## Finding the shear strain between [1-100] and [11-20] at which Al3GaO6 (R3) reaches a target mean nearest-neighbour distance

We look for the shear strain between [1-100] and [11-20] that brings the mean nearest-neighbour distance of Al3GaO6 (R3) to 1.864 Å (tolerance 0.001 Å), using PET-OMat-S+D3(BJ) in UPET 0.3.1. Runs are possible only at 0, +2.25, +4.5 and +6.75 %.

A run at 0 % opens the search with 1.875 Å. The first run uses the setting at one end of the range and gives a value that is too high. Only settings on one side remain, so +4.5 % comes next. It gives 1.864 Å. With 1.864 Å at +4.5 %, the search ends after two runs.